# Which of the crystals that contain germanium has the wanted formation energy

Which of these 12 crystals that contain germanium reaches a formation energy of -0.9172 eV/atom within 0.1000 eV/atom? Running them in turn with PBEsol in Quantum ESPRESSO.

Below is the volume per atom for every candidate, taken from earlier calculations.

| candidate | structure | volume per atom (Å³) |
|---|---|---|
| Ge2Sn2Se3S | R-3m | 23.08 |
| InCuGe2O6 | R3 | 10.76 |
| Hf2Si3Ge | C2 | 16.12 |
| Ge3SnO8 | P2 | 9.90 |
| Si5Ge | P3m1 | 20.42 |
| Ge4SnSe5 | R3m | 22.67 |
| HfGeO4 | P-4m2 | 10.37 |
| SrGe2PbO6 | P4/mmm | 11.16 |
| HfSiGe | C2/c | 16.48 |
| Ga4GeO8 | C2/m | 10.95 |
| Ge11Sn | P3m1 | 23.78 |
| Li4Hf2SiGeO10 | P-4m2 | 10.96 |

Among crystals that contain germanium, earlier results link a larger volume per atom to a higher formation energy in most cases. The choice follows this. Started with Si5Ge. Got 0.0098 eV/atom. Too high. Next comes Hf2Si3Ge, whose volume per atom is smaller at 16.12 Å³. Its result is -0.5825 eV/atom. Over target, so smaller volume per atom next. Candidate SrGe2PbO6, volume per atom 11.16 Å³. Result: -1.8629 eV/atom. Search stopped. The results so far and the search rule say the wanted crystal should have a volume per atom between 11.16 Å³ and 16.12 Å³. No untried candidate falls in that range. Closest result: Hf2Si3Ge, with -0.5825 eV/atom.